**Searching crystals of 5 elements for a target formation energy**

The formation energy should be −3.403 eV/atom, within 0.090 eV/atom. Candidates: 9 crystals of 5 elements, calculated in turn with vdW-DF-C09 in SIESTA. The candidates and their volumes per atom, as found in earlier calculations, are as follows.

| candidate | structure | volume per atom (Å³) |
|---|---|---|
| GaSb3Te2Se2S2 | Cm | 26.457 |
| BaZrAl4Si2Ge2 | P2/m | 21.228 |
| SrHfSnPbO6 | P4/mmm | 13.873 |
| Ca3LaTaAl3O12 | Amm2 | 11.064 |
| VWTe2SeS | P3m1 | 21.534 |
| BaZrAl4SiGe3 | Pm | 21.439 |
| Al8CoNiRh2Ru4 | Cmmm | 13.014 |
| CaHfSnPbO6 | F-43m | 13.700 |
| Al2Ga2In4Sb3As5 | Cm | 28.322 |

In earlier results for crystals of 5 elements, volume per atom and formation energy mostly rise together: a larger volume per atom goes with a higher formation energy. The next candidate is chosen on that basis. Run 1, VWTe2SeS: −0.479 eV/atom. Above target. Next is Ca3LaTaAl3O12, with a smaller volume per atom of 11.064 Å³: −3.409 eV/atom. This crystal meets the target within the tolerance. The search stops here.